Target: volume per atom of 10.739 Å³, tolerance 0.070 Å³, among 12 crystals of space group R-3 that contain oxygen. Volume per atom is computed per candidate, using PBE+U in SIESTA.

Mean atomic mass, already available, per candidate:

| candidate | mean atomic mass (u) |
|---|---|
| TiRuO3 | 39.4 |
| MgGeO3 | 29.0 |
| MnNiO3 | 32.3 |
| ZnGeO3 | 37.2 |
| MgTiO3 | 24.0 |
| MnCoO3 | 32.4 |
| Li2NbBiO6 | 41.2 |
| Li2TaNbO6 | 38.4 |
| Li2NbVO6 | 25.4 |
| Li8SnO6 | 18.0 |
| Li8TiO6 | 13.3 |
| Li8HfO6 | 22.0 |

Guide for the selection: in earlier results for crystals of space group R-3 that contain oxygen, mean atomic masses and volumes per atom mostly rise together.

First candidate: MnCoO3. Volume per atom: 10.043 Å³.

The result is below target, so TiRuO3, with a higher mean atomic mass of 39.4 u, is next. It gives 10.737 Å³.

Target met. This crystal ends the search after two runs.